Among 11 crystals that contain nickel, we want one whose elastic constant C33 comes to 385 GPa, within 10 GPa. The calculations use SevenNet-l3i5 in SevenNet, one candidate at a time.

Here is the volume per atom for each candidate, as found in earlier calculations:

| candidate | structure | volume per atom (Å³) |
|---|---|---|
| HfVNi2 | P4/mmm | 14.2 |
| FeNi2Pt | R-3m | 12.5 |
| AlNiIrRu | R3m | 13.4 |
| InNiSb2 | P-4m2 | 28.2 |
| Co3Ni2Ru | P-3m1 | 11.4 |
| MnCoNi | I4mm | 11.0 |
| Co2NiPt12 | I4/m | 14.9 |
| Co2NiRu3 | P4/mmm | 12.1 |
| AlNi2Se2 | I4/mmm | 17.0 |
| V2CoNiSi8 | R3m | 13.8 |
| CoNiGe4 | R-3m | 15.0 |

Earlier results tell us something useful about crystals that contain nickel: when the volume per atom is larger, the elastic constant C33 is mostly lower. This guides which candidate we pick.

We begin with Co2NiPt12, and the result is 310 GPa. The value is below the target. We move to a smaller volume per atom and pick Co2NiRu3, with 12.1 Å³, which gives 374 GPa. Following a straight line through the two latest results, we want a volume per atom near 11.6 Å³. Co3Ni2Ru, with 11.4 Å³, is the closest one left. It gives 387 GPa. We have found our crystal, so the search is finished.